A screen of crystals that contain aluminium for a given formation energy

Here we have 12 crystals that contain aluminium. We want one whose formation energy is -1.1385 eV/atom, give or take 0.1000 eV/atom. The runs use PBEsol in VASP, one candidate at a time.

Earlier calculations give the volume per atom of each candidate. The table below lists them.

| candidate | volume per atom (Å³) |
|---|---|
| AlGa3Bi2As2 (Cmm2) | 27.01 |
| Al5SbAs2P2 (Imm2) | 23.05 |
| AlGaCu (half-Heusler) | 15.54 |
| LaTiAlPbO6 (P4/nmm) | 11.43 |
| LaAlO3 (cubic perovskite) | 10.73 |
| Al5Cu4Ir3 (Cmm2) | 13.56 |
| Al4GaSb3P2 (R3m) | 25.41 |
| Sc2AlInN4 (P3m1) | 13.51 |
| Al3In3Sb5P (Pm) | 30.10 |
| AlGaAg2Te4 (Pc) | 29.87 |
| Nb3Al2W3 (R32) | 16.05 |
| AlGa4As4P (R3m) | 22.19 |

For crystals that contain aluminium, earlier results link volume per atom and formation energy. Where the volume per atom is larger, the formation energy is mostly higher too. This helps us pick candidates. We begin with Al4GaSb3P2 and obtain -0.2200 eV/atom. The value is above the target. Next comes AlGa4As4P, whose volume per atom is smaller at 22.19 Å³. The result is -0.3491 eV/atom. This is too high. So we pick a crystal with a smaller volume per atom: Nb3Al2W3, with 16.05 Å³. It gives -0.1240 eV/atom. The result for Nb3Al2W3 moved away from the target, against the rule of thumb. So the volume per atom is not all that counts. We continue the search. Being too high, this value points to a crystal with a smaller volume per atom. LaAlO3, with 10.73 Å³, is calculated next and gives -3.4493 eV/atom. The straight line through the last two results reaches the target at a volume per atom of about 14.43 Å³, and Al5Cu4Ir3 (13.56 Å³) is closest among those left. It gives -0.1592 eV/atom. A linear estimate through the two most recent results gives a volume per atom of about 12.72 Å³. Of the candidates still available, Sc2AlInN4 lies nearest at 13.51 Å³, and its result is -1.2004 eV/atom. It is within the tolerance, so the search ends with this crystal.